Target: a density of 5.104 g/cm³ for MgSnO2 (P4mm), tolerance 0.050 g/cm³. Variable: pressure. Calculations: r2SCAN+D3(BJ) in VASP 6.6.1. Calculations can be carried out for 0, 2, 4, 6 and 8 GPa only, and at no other setting.

At 0 GPa, the first result is 4.217 g/cm³. Status: too low. Because pressure raises the density, the search moves to 2 GPa, which yields 4.548 g/cm³. By a linear estimate, the target lies at about 5.4 GPa. Running at the nearest available setting, 6 GPa, gives 4.971 g/cm³. From a straight line through the two latest results, the target falls at roughly 7.3 GPa. The closest available setting is 8 GPa. It yields 5.134 g/cm³. The target of 5.104 g/cm³ is met within tolerance, and the search stops here.